We want the pressure at which the minimum optical phonon frequency of ZnCdTe2 (P3m1) reaches 28.97 cm⁻¹, within 0.60 cm⁻¹. PBEsol calculations in VASP answer this. We can run the calculation only at 0, 1.5, 3 and 6 GPa.

We start at 0 GPa. The result is 30.87 cm⁻¹. The first run used a setting at one end of the range and gave a value that is too high. Only settings on one side remain. The next run therefore uses 1.5 GPa, which gives 29.24 cm⁻¹. This meets the target of 28.97 cm⁻¹. The search ends.